Goal: the strain along [100] under uniaxial stress at which LiCr4BiO8 (I-4m2) has a minimum direct gap of 1.018 eV, within 0.010 eV. Calculations with PBEsol in VASP. Runs are possible only at 0, +1.2, +2.4 and +3.6 %.

The first setting, 0 %, gives 1.227 eV. Too high at the first run, which used the outermost setting. The next run therefore uses +2.4 % and gives 1.077 eV. A straight line through the last two runs reaches the target near +3.3 %. The nearest available setting is +3.6 %, which gives 1.024 eV. That meets the target of 1.018 eV within tolerance after three runs. Search complete.